# Finding the pressure that gives HfTi3Nb2N6 (P3m1) the right density

To settle which pressure yields a density of 8.136 g/cm³ for HfTi3Nb2N6 (P3m1), within 0.008 g/cm³, a series of PBEsol calculations was run in the unnamed plane-wave code. Runs are available at 0, 2, 4 and 6 GPa and at no other settings.

At 6 GPa, the opening run comes out at 8.292 g/cm³. So far the result is too high. Physics offers a guide here: pressure raises the density. Following that hint, the next run uses 4 GPa and yields 8.241 g/cm³.

Fitting a straight line to the last two points puts the target near −0.1 GPa. At 0 GPa, the nearest setting available, the result is 8.136 g/cm³. That is within the tolerance, so the search ends there, after three runs.